At which pressure does the maximum zone-centre phonon frequency without LO shift of H4C9N2O (C2/m) reach 3159 cm⁻¹, within 3 cm⁻¹? This is determined here through rVV10 calculations in the unnamed plane-wave code. Only the settings 0, 1, 2 and 4 GPa are accessible to the calculations.

At 0 GPa, the initial calculation yields 3099 cm⁻¹. An extreme setting was used for the first run, and the resulting value fell short of the target. The remaining settings all lie on one side of it. Of these, 1 GPa came next and gave 3113 cm⁻¹. From the last two runs, a linear estimate puts the target at approximately 4.3 GPa. The nearest setting that can be used is 4 GPa, which gives 3159 cm⁻¹. This lies within the tolerance, and the search ends here.